From 14 crystals that contain arsenic, a crystal is to be identified whose basal-plane lattice thermal conductivity at 300 K is 10.9 W/(m K), within 2.0 W/(m K). The basal-plane lattice thermal conductivity at 300 K is obtained one candidate at a time from PBEsol calculations in VASP 6.6.1.

Earlier calculations give the following values of transverse speed of sound for the candidates.

```json
[
  {"candidate": "BAsO4", "structure": "I-4", "transverse speed of sound (km/s)": 3.37},
  {"candidate": "Ga2InBi2As", "structure": "I-4m2", "transverse speed of sound (km/s)": 1.66},
  {"candidate": "AlIn2As3", "structure": "I-4m2", "transverse speed of sound (km/s)": 2.43},
  {"candidate": "AlBAsN", "structure": "R3m", "transverse speed of sound (km/s)": 4.93},
  {"candidate": "CaBe2As2", "structure": "P-3m1", "transverse speed of sound (km/s)": 3.48},
  {"candidate": "In5As3P2", "structure": "R3m", "transverse speed of sound (km/s)": 2.32},
  {"candidate": "ScAlAs2", "structure": "P3m1", "transverse speed of sound (km/s)": 1.86},
  {"candidate": "GaAl3As4", "structure": "R3m", "transverse speed of sound (km/s)": 3.14},
  {"candidate": "Al3Sb2As", "structure": "P3m1", "transverse speed of sound (km/s)": 2.77},
  {"candidate": "Al3B2As3P2", "structure": "R3m", "transverse speed of sound (km/s)": 3.85},
  {"candidate": "Ga2AsP", "structure": "P-4m2", "transverse speed of sound (km/s)": 3.17},
  {"candidate": "NaMgAs", "structure": "P4/nmm", "transverse speed of sound (km/s)": 2.67},
  {"candidate": "CsZnAs", "structure": "P-6m2", "transverse speed of sound (km/s)": 2.06},
  {"candidate": "MgGeAs2", "structure": "I-42d", "transverse speed of sound (km/s)": 2.45}
]
```

Since earlier results for crystals that contain arsenic show that a higher transverse speed of sound mostly accompanies a higher basal-plane lattice thermal conductivity at 300 K, this relation serves as a guide in choosing among the candidates.

The first candidate is BAsO4, whose basal-plane lattice thermal conductivity at 300 K comes out as 37.2 W/(m K).

To lower the result, the search moves to a lower transverse speed of sound: Al3Sb2As, with 2.77 km/s, gives 29.5 W/(m K).

The value is too high. Taking In5As3P2 next, whose transverse speed of sound is 2.32 km/s and thus lower, gives 22.7 W/(m K).

As the value exceeds the target, the next candidate should have a lower transverse speed of sound. This is CsZnAs, at 2.06 km/s, which gives 3.2 W/(m K).

Since the required transverse speed of sound should lie between 2.06 km/s and 2.32 km/s, as the results and the guiding rule indicate, and since no untried candidate has a transverse speed of sound in that interval, the search closes without a result. The closest value found was CsZnAs's, 3.2 W/(m K).